The aim is to find which of 11 crystals of space group Ama2 has a volume per atom of 21.11 Å³, within 0.60 Å³. The volume per atom is calculated for one candidate at a time with PBEsol in VASP 6.6.1.

The following table gives the known mean atomic mass of each candidate.

| candidate | mean atomic mass (u) |
|---|---|
| ZnBePb2As4 | 98.6 |
| CdCu2SiTe4 | 97.2 |
| Cu2HgSnTe4 | 119.6 |
| AgRu | 104.5 |
| CdCu2SnTe4 | 108.6 |
| SiO2 | 20.0 |
| Ta3CN2 | 97.1 |
| CdCu2GeTe4 | 102.8 |
| Sn2PClO4 | 46.0 |
| SiSn | 73.4 |
| Zn2GaAgS4 | 54.6 |

The choice is guided by earlier results for crystals of space group Ama2: a larger volume per atom is mostly found where the mean atomic mass is higher.

For the first candidate, Cu2HgSnTe4, the volume per atom comes out as 29.48 Å³. Since the value is above the target, a crystal with a lower mean atomic mass is chosen next. This is SiSn (73.4 u), which gives 26.89 Å³. The result is too high, so the next candidate has a lower mean atomic mass: Sn2PClO4, at 46.0 u. It gives 17.27 Å³. On a linear estimate, the target corresponds to a mean atomic mass of about 56.9 u. Among the candidates not yet tried, Zn2GaAgS4 is closest with 54.6 u. Its result is 20.19 Å³. The search ends without a match. Judging from the results so far and the rule guiding the search, the wanted crystal should have a mean atomic mass between 54.6 u and 73.4 u, but none of the remaining candidates falls in that range. The closest result was that of Zn2GaAgS4, at 20.19 Å³.